Searching crystals that contain oxygen for a target band gap

Goal of this workflow: among 9 crystals that contain oxygen, find one whose band gap is within 0.200 eV of 1.007 eV. The candidates are calculated one at a time in GPAW at the revPBE+D3(BJ) level. The geometries going into these calculations come from a prior relaxation with PBE.

The following table gives the mean atomic mass of each candidate, known before the search starts.

```
candidate     structure  mean atomic mass (u)
MgZnCd2O4            Pm                 47.31
MgCdO2               Cm                 42.18
MgZnGeO4     I2_12_12_1                 32.33
ZnCdO2               Cm                 52.45
BeO            wurtzite                 12.51
Si2GeSnO8            Pm                 31.29
SnSiO4             P2_1                 35.13
BaLi2MgP2O8         P-3                 26.10
Li6AgBiO6          R-3m                 32.46
```

The search draws on a trend seen in earlier results for crystals that contain oxygen: a higher mean atomic mass mostly comes with a smaller band gap.

We start with ZnCdO2, which gives 0.154 eV.

That is too low, so we move to a crystal with a lower mean atomic mass: MgZnCd2O4, at 47.31 u. It gives 0.579 eV.

The last two results, joined by a straight line, point to a mean atomic mass near 42.13 u. Running MgCdO2, whose mean atomic mass of 42.18 u is the nearest among those left, gives 1.144 eV.

Since the value is within the tolerance, this is the crystal the search was meant to find.